Which of 15 crystals that contain silicon had a formation energy of -1.6561 eV/atom, within 0.0700 eV/atom? The formation energy was calculated for one candidate at a time with PBE in SIESTA. The volume per atom of the candidates had been calculated before, and the values appear in the table below.

| candidate | volume per atom (Å³) |
|---|---|
| Zr4SiC (Imma) | 20.188 |
| CoNiSi2 (Pmn2_1) | 12.040 |
| PtSi (wurtzite) | 19.596 |
| CoNi4Pt3Si8 (Pm) | 13.445 |
| Ti3SiC4 (P-43m) | 12.678 |
| CoIrSi2 (Pmn2_1) | 13.142 |
| MnCoRuSi (F-43m) | 12.219 |
| Hf2Mo3SiCN3 (Imm2) | 12.905 |
| Al2Ga2SiO8 (Cm) | 10.402 |
| SiGeSn2O8 (Cmmm) | 10.936 |
| TaSiGe2 (R3m) | 23.440 |
| Si3Ge8SnPb2 (Cm) | 26.773 |
| Ti2NiPdSi2 (Pmc2_1) | 14.167 |
| LaTiSi2 (Pmn2_1) | 20.029 |
| FeSi (P2_13) | 11.121 |

The choice of candidates drew on a pattern seen earlier in crystals that contain silicon: where the volume per atom was larger, the formation energy was mostly higher as well.

The first candidate was Al2Ga2SiO8, with a formation energy of -2.4124 eV/atom.

With the result too low, the next pick was Ti2NiPdSi2, whose volume per atom was larger at 14.167 Å³. It gave -0.8413 eV/atom.

A linear estimate from the last two results pointed to a volume per atom of roughly 12.214 Å³. The closest candidate left was MnCoRuSi (12.219 Å³), which gave -0.4145 eV/atom.

The value for MnCoRuSi ended up further from the target, so the volume per atom evidently did not settle everything. The search proceeded. Since the value was above the target, SiGeSn2O8 was tried next, with a smaller volume per atom of 10.936 Å³. The result was -1.6590 eV/atom.

The match was close enough to -1.6561 eV/atom, and the search among the crystals ended with this one.